## Search for the strain along [110] under uniaxial stress that yields a specified volume per atom in ZnS (zinc blende)

For ZnS (zinc blende), the strain along [110] under uniaxial stress is sought at which a volume per atom of 19.12 Å³ is obtained, with a tolerance of 0.01 Å³. All runs were carried out with PBE+D4+U in VASP. The set of settings for which runs are possible is limited to -1, 0, +1 and +2 %.

A first run at +1 % gives 19.05 Å³. Because stretching a crystal usually gives it more volume, and the current value is too low, the search was moved to +2 %. There, 19.12 Å³ was obtained. The result therefore agrees with the target of 19.12 Å³ within the tolerance, so no further runs were made. In total, two runs were required.